# Adjusting the change in volume per atom of Pd2Si (P6_3/mmc) by varying the pressure

The question is at which pressure the change in volume per atom of Pd2Si (P6_3/mmc) reaches −1.4 %, within 0.1 %. Calculations with PBEsol in GPAW 26.7.0 provide the answer. Only the settings 1.5, 3, 4.5 and 6 GPa can be examined, as the runs are restricted to these values.

A first run at 6 GPa produces −2.8 %. With the first run placed at one end of the range of settings and its result too low, the remaining candidates all lay on one side, and the following run, at 4.5 GPa, gave −2.2 %. A straight line through the last two results reaches the target at about 2.5 GPa. The nearest available setting is 3 GPa, which gives −1.5 %. This is close enough to the target of −1.4 %, and the search ended after three runs.